# Search for a prescribed effective hole mass among crystals that contain sodium

The target is an effective hole mass of 2.78 mₑ within 0.10 mₑ. Candidates are 10 crystals that contain sodium, calculated successively with LDA in SIESTA. Structures were relaxed beforehand with PBE.

Earlier calculations give the minimum direct gap of each candidate:

\begin{tabular}{lrr}
\hline
candidate & structure & minimum direct gap (eV) \\
\hline
NaLiAg2Te2 & P-3m1 & 0.42 \\
NaLiNb2O6 & R3 & 3.12 \\
NaS & P-62m & 1.52 \\
NaLiSe & half-Heusler & 2.39 \\
NaLiTaNbO6 & R3 & 3.08 \\
NaGaSe2 & I4/mcm & 1.59 \\
NaLi7O4 & R-3m & 2.45 \\
Na2TaAsO6 & R-3 & 2.22 \\
NaLiTa2O6 & R3 & 3.16 \\
NaLiCu2Te2 & P-3m1 & 0.74 \\
\hline
\end{tabular}

Earlier results show that crystals that contain sodium with a larger minimum direct gap mostly have a larger effective hole mass. The selection follows this trend.

NaLiCu2Te2 is tried first, with an effective hole mass of 0.22 mₑ.

The result falls short of the target. Next is NaLiTaNbO6, with a larger minimum direct gap of 3.08 eV, which yields 2.84 mₑ.

The search stops here: this is the crystal sought.